# Selecting a crystal by band gap from among crystals that contain titanium

The aim is to find, among 14 crystals that contain titanium, one with a band gap of 3.71 eV within 0.20 eV. Candidates are calculated one by one using PBEsol in GPAW 26.7.0. All structures were first relaxed with PBE and then used unchanged in the calculations. Each candidate's mean atomic mass has already been determined and is shown in the following table.

```
candidate             mean atomic mass (u)
TiSiO4 (F-43m)                          23
BaSrTi2O6 (Imm2)                        42
Hf2TiSnPb4O12 (Imm2)                    77
TiTaCo2 (Pmm2)                          87
Ti4HCl (P2/m)                           38
TiVSi3Ge (C2)                           43
TiCu (CsCl type)                        56
BaSrHfTiO6 (I-4)                        55
TiSi2CO8 (P3)                           20
TiGe2O6 (C2)                            32
TiAlCoCu (P4mm)                         49
KTi2BiO6 (Amm2)                         44
HfTi3O8 (Imm2)                          38
Ti4Si3Ge (P2/m)                         44
```

For crystals that contain titanium, earlier calculations indicate that a smaller band gap mostly accompanies a higher mean atomic mass. The candidates are ranked accordingly. We begin with Ti4HCl, which gives 0.00 eV. Too low. The next choice is TiSi2CO8, whose mean atomic mass of 20 u is lower, and it yields 3.70 eV. As this falls within the tolerance, the search ends with this crystal after two runs.